We look for the biaxial strain in the (0001) plane that gives Ba2NF (P-3m1) a density of 5.1 g/cm³, within 0.1 g/cm³. Each run is a PBE calculation in Quantum ESPRESSO. You can run the calculation at 0, +1.5, +3 and +4.5 %, but at no other setting.

First we calculate at 0 %. This gives 5.5 g/cm³. So far the result is too high. We use a known fact here: stretching a crystal usually lowers its density. This points to +3 %, which gives 5.3 g/cm³.

The result moved toward the target but did not reach it. So we go on to +4.5 % and get 5.1 g/cm³. This is within the tolerance, so the search ends.